## Finding the strain along [001] under uniaxial stress at which Zn2TeSe (P-4m2) reaches a target basal-plane lattice thermal conductivity at 300 K

Target: a basal-plane lattice thermal conductivity at 300 K of 14.79 W/(m K) for Zn2TeSe (P-4m2), with a tolerance of 0.06 W/(m K). We vary the strain along [001] under uniaxial stress and calculate each case with PET-MAD-S 1.6 in UPET 0.3.1. The available runs are at 0, +1, +2 and +3 % only.

We start at 0 % and get 15.66 W/(m K). The first run used an end of the available range and gave a value above the target. Only settings on one side remain, so +1 % is run next. It gives 15.22 W/(m K). Fit a straight line to the last two results and the target lands at roughly +2.0 %. At +2 %, the nearest setting, we get 14.81 W/(m K). This is close enough to 14.79 W/(m K), within the tolerance. The search ends after three runs.